We want to find the thickness of a film with (100) faces at which GaInAg2Se4 (I-4) has a minimum direct gap of 1.083 eV, give or take 0.010 eV. To do so, we run calculations with r2SCAN in the unnamed plane-wave code. Only the following settings can be computed: 6, 9, 12 and 15 Å.

The first run, at 9 Å, gives 1.052 eV.

That is too low, and a single run does not show which way to move, so a second run is made at 12 Å. It gives 0.904 eV.

The result went in the wrong direction, so the search switches to the other side, at 6 Å, which gives 1.084 eV.

The target of 1.083 eV has now been reached closely enough, and the search finishes after three runs.